Searching crystals that contain oxygen for the desired band gap

Which of 8 crystals that contain oxygen has a band gap of 5.010 eV, within 0.200 eV? The candidates were calculated one at a time with HSE06@PBE in GPAW to answer this. The geometries were taken from an earlier relaxation with PBE.

Each candidate's mean atomic mass, available before the search, appears in the table below.

```
candidate   structure  mean atomic mass (u)
LuInSi2O7          C2                    42
AlGaN2O8           C2                    21
MgHfO3            R3c                    50
Sr2Zr2Se5O       Amm2                    77
Ca4SnPbO8        P2/m                    44
Ba2NbSbO6        Amm2                    59
Ba2CaZr3O9       Amm2                    49
LiNbO3            R-3                    30
```

Earlier results for crystals that contain oxygen show that those with a higher mean atomic mass mostly have a smaller band gap, and this guided the choice of candidates.

1. Starting with LiNbO3, the calculation yields 5.838 eV.
2. To bring the value down, the search moves to a higher mean atomic mass and takes LuInSi2O7 (42 u), which gives 5.141 eV.

This is the crystal the search was looking for, so no further candidates were examined.